Among 8 crystals that contain aluminium, the one sought has an effective electron mass of 0.326 mₑ, allowing 0.020 mₑ. Its effective electron mass is obtained candidate by candidate with r2SCAN+rVV10 in VASP. Structural relaxation preceded these calculations and was done with LDA. Known values of the band gap from earlier calculations are collected for all candidates here.

```json
[
  {"candidate": "Sc2AlInN4", "structure": "Pmm2", "band gap (eV)": 1.624},
  {"candidate": "Al4AsP3", "structure": "Amm2", "band gap (eV)": 1.562},
  {"candidate": "ScAl2GaO6", "structure": "R3", "band gap (eV)": 5.443},
  {"candidate": "GaAlSb2", "structure": "Cm", "band gap (eV)": 0.660},
  {"candidate": "Al2CdTe4", "structure": "I-4", "band gap (eV)": 2.022},
  {"candidate": "AlGa2InSb4", "structure": "Ima2", "band gap (eV)": 0.451},
  {"candidate": "Y3AlGaIn3N8", "structure": "Cm", "band gap (eV)": 1.631},
  {"candidate": "Y2Sc6AlInN10", "structure": "P1", "band gap (eV)": 0.851}
]
```

The choice is guided by earlier results for crystals that contain aluminium: those with a larger band gap mostly have a larger effective electron mass.

1. A first calculation, for ScAl2GaO6, yields 0.512 mₑ.
2. Too high a value calls for a smaller band gap. The candidate Al2CdTe4, with 2.022 eV, is calculated next and gives 0.307 mₑ.

This crystal matches the target of 0.326 mₑ and is the one that was looked for. The search ends after two runs.